The aim is to find the strain along [001] under uniaxial stress at which the volume per atom of Zr3N2O3 (Cmcm) reaches 14.281 Å³, within 0.008 Å³, using PBEsol calculations in SIESTA. The available settings are -1, -0.5, 0, +0.5 and +1 %, and runs at settings in between are not possible.

The first run, at -1 %, gives 14.126 Å³.

Our value at this stage is too low, and stretching a crystal usually gives it more volume. The next setting is therefore 0 %, with a result of 14.201 Å³.

From the last two runs, a straight line puts the target at about +1.07 %. Closest to that is +1 %, with a result of 14.276 Å³.

That is close enough to 14.281 Å³, and the search stops after three runs.